The question addressed here is what biaxial strain in the (001) plane gives Al7As4P3 (C2) a volume per atom of 22.058 Å³, allowing a deviation of 0.060 Å³. It is answered by calculations with PBE in VASP 6.6.1. Calculations are available only at -2, -1, 0, +1 and +2 %.

A first calculation at 0 % gives a value of 22.334 Å³. So far the value is too high. It is known that stretching a crystal usually gives it more volume. The search therefore continues with -2 %, and the result is 21.785 Å³.

Fitting a straight line to the two most recent points suggests about -1.0 %. The closest setting that can be used is -1 %, where the result is 22.059 Å³. This value meets the target within the tolerance, and the search is therefore complete.

The following table gives all runs described above, in the order in which they were made.

```
strain (%)  volume per atom (Å³)
0                         22.334
-2                        21.785
-1                        22.059
```